This entry tracks the search for the pressure that brings the lattice parameter a of AlInO3 (C2/m) to 12.9383 Å, within 0.0100 Å, using PBE calculations in VASP. Runs exist for 0, 2, 4 and 6 GPa and for no other settings.

The search begins at 0 GPa, with a result of 13.0305 Å.

So far the result is too high. We know that pressure usually shortens the lattice parameters, so the search moves to 4 GPa. That run gives 12.8556 Å.

The last two points, joined by a straight line, hit the target at about 2.1 GPa. At 2 GPa, the nearest setting on offer, the result is 12.9391 Å.

This is close enough to the target of 12.9383 Å, and the search ends after three runs.